From a set of 12 films that contain selenium, a crystal with a minimum direct gap of 2.000 eV, within 0.070 eV, is to be found. For this, PBEsol calculations in VASP 6.6.1 are carried out on one candidate after another.

For each candidate, the mean nearest-neighbour distance has already been calculated. The values are as follows.

```
candidate         crystal structure                    film  mean nearest-neighbour distance (Å)
Be4CdSe5(100)                 I-4m2                   3.7 Å                                2.172
MgPbSeS(11-20)                P-6m2                   3.9 Å                                2.613
Hg5TeSe2S2(100)                Imm2                   8.7 Å                                2.567
MgHgTeSe(11-20)                P3m1                   8.9 Å                                2.614
ZnBeCdSe3(11-20)               P3m1                   5.9 Å                                2.329
PdPtSe4(010)                 P2_1/c                  11.8 Å                                2.388
MgZn2Se3(11-20)                P3m1                   8.1 Å                                2.420
MgPbSe2(11-20)                 R-3m                   8.1 Å                                2.641
Sc2BiSeBrO3(101)                  –  7 Å, Se at the surface                                2.134
Zn5TeSeS3(100)                 Imm2                   3.9 Å                                2.297
Te8Se(100)                       C2                   3.7 Å                                2.733
ZrSe2(100)                   Pca2_1                  13.3 Å                                2.586
```

Among films that contain selenium, earlier results indicate that a larger mean nearest-neighbour distance mostly goes with a smaller minimum direct gap. The search uses this as a guide. The first candidate is ZrSe2(100), with a calculated minimum direct gap of 0.957 eV. As the value is too low, a candidate with a smaller mean nearest-neighbour distance is selected, namely ZnBeCdSe3(11-20), with 2.329 Å. Its result is 2.042 eV. The result matches the target of 2.000 eV within the tolerance, so this crystal is the one sought, found after two runs.